Which biaxial strain in the (010) plane gives GaIn2Sb3 (Cc) the wanted mean nearest-neighbour distance

This search looks for the biaxial strain in the (010) plane at which the mean nearest-neighbour distance of GaIn2Sb3 (Cc) comes to 2.712 Å, within 0.001 Å, using r2SCAN in VASP. The available runs cover -1, -0.5, 0, +0.5 and +1 % and no other settings.

The search begins at 0 %, with a result of 2.714 Å.

Because stretching a crystal usually moves its atoms apart, a result that is too high points to −0.5 % as the next setting. That run gives 2.709 Å.

Between −0.5 % and 0 % there is no further setting, and the target of 2.712 Å sits between their results. Neither is within the tolerance. The search reports 0 % as the closest, at 2.714 Å, and estimates by a straight line that the target lies near −0.20 %.